Setting the lattice parameter a of SrO (rock salt) by share of O replaced by S

For SrO (rock salt), the share of O replaced by S is varied until the lattice parameter a equals 5.37 Å within 0.04 Å. Each run is an LDA calculation in SIESTA. Runs are available only at the following settings: 0, 25, 50, 75 and 100 %.

The search starts at 50 %, which gives 5.58 Å. Since the result exceeds the target and a single point gives no direction, a probe at 0 % follows. It returns 5.08 Å. From a straight line through the two latest results, the target falls at roughly 29 %. The closest available setting is 25 %. It yields 5.35 Å. This is within tolerance of the target, and the search ends.

The table below lists every run described above, in order of execution.

| share replaced (%) | a (Å) |
|---|---|
| 50 | 5.58 |
| 0 | 5.08 |
| 25 | 5.35 |